The question: at which pressure does the maximum zone-centre phonon frequency without LO shift of Ni2SiGe (Heusler) reach 239.47 cm⁻¹, within 2.00 cm⁻¹? Calculations with r2SCAN in VASP answer it. Runs are available only at 0, 4, 8 and 12 GPa.

The starting point is 8 GPa. There the value is 252.36 cm⁻¹.

We are above the target. To learn the direction, a second run is needed. At 4 GPa it gives 239.66 cm⁻¹. This meets the target within the tolerance. The search took two runs.